Adjustment of the maximum zone-centre phonon frequency without LO shift of SnO2 (rutile) through the biaxial strain in the (001) plane

The question addressed here is which biaxial strain in the (001) plane yields a maximum zone-centre phonon frequency without LO shift of 832.5 cm⁻¹ for SnO2 (rutile), within 3.0 cm⁻¹. It is answered by rigid-ion Morse calculations in LAMMPS 22 Jul 2025. Only the settings 0, +1, +2 and +3 % could be sampled in the runs.

The initial run is performed at +2 % and gives 812.4 cm⁻¹. With the value too low and the direction of change not yet known, a second setting, +3 %, is tried. This gives 791.2 cm⁻¹.

A straight line through the last two results reaches the target at about +1.1 %. The nearest available setting, +1 %, gives 834.5 cm⁻¹. The target value, 832.5 cm⁻¹, is thus reached within the tolerance, and the search was stopped.

In the following table, every run described above is reported in the order of execution.

| strain (%) | max. phonon at Γ, no LO shift (cm⁻¹) |
|---|---|
| 2 | 812.4 |
| 3 | 791.2 |
| 1 | 834.5 |